The task is to find which of 17 crystals of space group I4mm has a minimum optical phonon frequency of 150 cm⁻¹, within 6 cm⁻¹. The minimum optical phonon frequency is calculated one candidate at a time with PET-OMat-S in UPET 0.3.1. Previous calculations provide the bulk modulus of all candidates, as follows:

| candidate | bulk modulus (GPa) |
|---|---|
| BaNi2AsP | 67.99 |
| TaNbWSi6 | 183.09 |
| EuGaNi2Si | 91.41 |
| Ti2VCN2 | 269.76 |
| WSiGe | 189.48 |
| Cu2Au2SnSb | 88.69 |
| BaGa3Cu | 50.05 |
| NiCu4Ag2 | 126.00 |
| Zr2NbCN2 | 245.03 |
| HfW2Si3Ge3 | 161.07 |
| SrPtSi3 | 96.17 |
| CoIrRuSi6 | 161.93 |
| Cs2NiBrCl5 | 11.26 |
| AlWMo | 190.68 |
| Ti2VC2N | 265.23 |
| Al3NiRu | 157.83 |
| CoIrRu | 246.63 |

For crystals of space group I4mm, earlier results suggest a trend: the bulk modulus and the minimum optical phonon frequency tend to rise together, so those with a higher bulk modulus mostly have a higher minimum optical phonon frequency. This guides which one to pick.

The search begins with CoIrRuSi6. Its minimum optical phonon frequency is 97 cm⁻¹.

Too low, so the next choice is a crystal whose bulk modulus is higher. That is Zr2NbCN2, at 245.03 GPa, and it comes out at 155 cm⁻¹.

That is close enough to 150 cm⁻¹, so the search stops with this crystal.